## Finding the shear strain between [100] and [001] at which Ba2CdS3 (Pnma) reaches a target band gap

Here the shear strain between [100] and [001] is varied until the band gap of Ba2CdS3 (Pnma) comes to 1.91 eV, allowing 0.01 eV either way. Each run is a PBEsol+D3(BJ) calculation in GPAW 26.7.0. All structures used here come from an earlier relaxation with r2SCAN. Of all the settings one might want, only 0, +1.8, +3.6 and +5.4 % can actually be computed.

I started at 0 %, which gives 2.01 eV. At an end of the range, the first value was too high. There is nothing further out to try, so the search steps inward to +1.8 %, where the value is 1.99 eV. The direction was right, but the step was too short. At +5.4 % the result is 1.91 eV. This result is close enough to 1.91 eV, and the search ends after three runs.